Picking one of the crystals that contain tin by its effective electron mass

The task is to find a crystal with an effective electron mass of 0.118 mₑ among 11 crystals that contain tin. A result within 0.020 mₑ counts. We run PBE in VASP 6.6.1, one candidate at a time. Before we start, here is the minimum direct gap of each candidate, taken from earlier calculations.

<table>
<tr><th>candidate</th><th>minimum direct gap (eV)</th></tr>
<tr><td>Zn3Sn2O5 (Imm2)</td><td>1.04</td></tr>
<tr><td>Ge4SnTe4S (Cm)</td><td>0.39</td></tr>
<tr><td>SiSnC2 (I-42d)</td><td>1.31</td></tr>
<tr><td>CsSnI3 (P4/mbm)</td><td>0.62</td></tr>
<tr><td>MgCdSn2O4 (Pm)</td><td>1.24</td></tr>
<tr><td>Si2GeSn3O12 (P1)</td><td>2.47</td></tr>
<tr><td>Cd4SiSnO8 (F-43m)</td><td>0.43</td></tr>
<tr><td>SnO2 (C2/c)</td><td>1.00</td></tr>
<tr><td>SiGeSn2O8 (Cmmm)</td><td>1.10</td></tr>
<tr><td>Ga2Cd3SnO8 (Cm)</td><td>0.42</td></tr>
<tr><td>Ge2SnS3 (Cm)</td><td>1.18</td></tr>
</table>

We can use a trend seen in crystals that contain tin. Those with a larger minimum direct gap mostly have a larger effective electron mass.

Candidate one is SiGeSn2O8, with a result of 0.208 mₑ. Since the value exceeds the target, the next candidate should have a smaller minimum direct gap. This is CsSnI3, at 0.62 eV, which yields 0.124 mₑ. This crystal is the one we were looking for.